The aim is to find, among 12 crystals that contain cadmium, one whose band gap equals 2.113 eV within 0.060 eV. Candidates are calculated one at a time with WC, using GPAW 26.7.0. Prior to these calculations, the structures were relaxed with PBEsol. The mean atomic mass of each candidate is already known and is listed below.

| candidate | structure | mean atomic mass (u) |
|---|---|---|
| MgCdSe2 | P-6m2 | 74 |
| NaCd2 | cubic Laves | 83 |
| CdBi2O6 | C2/m | 70 |
| CdPbO3 | R32 | 74 |
| Cd2TeS | P3m1 | 96 |
| Zn3Cd2HgS6 | Pm | 68 |
| ZnCd2Te3 | C2 | 112 |
| Mg3Cd3SeS5 | P3m1 | 54 |
| MnCdTe2 | Cm | 106 |
| CdZnS2 | P-4m2 | 60 |
| V2ZnCdO7 | C2/m | 36 |
| CdTe | wurtzite | 120 |

The choice of candidates follows a trend from earlier results for crystals that contain cadmium: a higher mean atomic mass mostly comes with a smaller band gap.

As the first candidate, ZnCd2Te3 has a band gap of 0.764 eV. To raise the result, we select CdZnS2, with a lower mean atomic mass of 60 u. Its value is 1.320 eV. Since the result falls short of the target, the next candidate has a lower mean atomic mass. This is V2ZnCdO7 (36 u), which gives 2.082 eV. This crystal meets the target, and no further candidates are examined.